Using HSE06@PBE in GPAW 26.7.0, we calculate the band gap of 12 crystals of space group C2/m one by one until a value of 4.0 eV, within 0.2 eV, is found. The calculations start from structures previously relaxed with PBEsol.

The mean atomic mass, known beforehand for all candidates, is given in the table below.

| candidate | mean atomic mass (u) |
|---|---|
| CaZnO2 | 34 |
| KHgSe | 106 |
| AgPS3 | 47 |
| Y2Si2O7 | 31 |
| Ge2OF5 | 32 |
| SiO2 | 20 |
| Rb4PdPtC4 | 69 |
| Ba2LaAg5S6 | 82 |
| Hg6Si2O7 | 91 |
| Rb2TeSe4 | 88 |
| AlInS3 | 48 |
| Li2CdSiO4 | 27 |

The choice of candidates follows a trend from earlier results for crystals of space group C2/m: a higher mean atomic mass mostly comes with a smaller band gap.

1. We start with Y2Si2O7, which gives 6.7 eV.
2. Since the result exceeds the target, the next candidate has a higher mean atomic mass. This is Rb4PdPtC4 (69 u), which gives 2.2 eV.
3. A straight line through the two most recent results meets the target at a mean atomic mass near 54 u. The nearest remaining candidate, AlInS3 with 48 u, gives 2.1 eV.
4. With AlInS3, the result departs further from the target, contrary to expectation. Factors other than the mean atomic mass therefore matter, and we continue. Being below the target, the result calls for a lower mean atomic mass. The next candidate, Ge2OF5 at 32 u, gives 4.8 eV.
5. Drawing a straight line through the last two points gives a mean atomic mass of about 37 u for the target. CaZnO2, with 34 u, is the nearest of those left and gives 4.1 eV.

It is the crystal that was looked for, and the search ends here.